# Searching crystals of space group P-6m2 for a wanted maximum zone-centre phonon frequency without LO shift

Question: which of these 9 crystals of space group P-6m2 reaches a maximum zone-centre phonon frequency without LO shift of 703.6 cm⁻¹, within 20.0 cm⁻¹? We answer it with PBE in VASP 6.6.1, one candidate per run. The table below lists the known mean atomic mass of each candidate.

```
candidate  mean atomic mass (u)
TiMoCS                    46.97
Cs3IBr2                  114.24
InBC                      45.88
La2CdP2Te                 96.63
HfWSi2                   104.62
GaInBi2O6                 69.85
HfTiN2                    63.59
La2ZrS2N2                 65.88
NaAuHg                   140.18
```

For crystals of space group P-6m2, earlier results show that a higher mean atomic mass mostly goes with a lower maximum zone-centre phonon frequency without LO shift. We use this to pick the next candidate.

The search begins with Cs3IBr2, which gives 90.2 cm⁻¹. The result is too low, so we go to a lower mean atomic mass. The next candidate is InBC (mean atomic mass 45.88 u). We get 712.3 cm⁻¹. The search ends here, after two runs. This is the crystal we looked for.